## How to set the biaxial strain in the (001) plane so that ZrHf4C2N3 (Imm2) reaches a chosen in-plane stress

The question is at which biaxial strain in the (001) plane the in-plane stress of ZrHf4C2N3 (Imm2) reaches -5.529 GPa, within 0.600 GPa. I answered it with PBE calculations in GPAW. For this one, runs can be done at -1, -0.5, +0.5 and +1 % and nowhere in between.

The run at +1 % is the starting point, and it yields 5.348 GPa.

The value so far is too high. Since more stretching needs more tensile stress, the next setting to try is +0.5 %, and that gives 2.723 GPa.

A straight line through the last two runs reaches the target at about -1.07 %. The nearest available setting is -1 %, which gives -5.740 GPa.

The result is within the tolerance around the target, which ends the search after three runs.